**Determination of the pressure that yields a target lattice parameter c in SnTeO4 (Cmmm)**

For SnTeO4 (Cmmm), the pressure is sought at which the lattice parameter c comes to 3.260 Å, with a tolerance of 0.002 Å. The runs are PBEsol calculations performed in VASP 6.6.1. The available runs are restricted to 0, 5, 10 and 15 GPa, and no intermediate settings can be computed.

A first calculation at 0 GPa gives 3.300 Å. The current value is too high. It is known that pressure usually shortens the lattice parameters. The search therefore moves to 5 GPa, which yields 3.285 Å.

The straight line through the two most recent results meets the target at roughly 13.3 GPa. At 15 GPa, the nearest setting that can be used, the calculation gives 3.259 Å. With this result inside the tolerance, the search ends.